Our target is a mean nearest-neighbour distance of 1.838 Å for TaSi2C3 (Imm2), with a tolerance of 0.001 Å. The setting we vary is the biaxial strain in the (001) plane, and each run uses rev-vdW-DF2 in VASP 6.6.1. Runs are limited to 0, +1, +2 and +3 %, and no other setting can be chosen.

Our first setting is 0 %. The result is 1.822 Å. The current value is too low. Since stretching a crystal usually moves its atoms apart, the next setting has to lie on the side that corrects this, which is +2 %. It gives 1.838 Å. This meets the target within the tolerance, and the search is complete after two runs.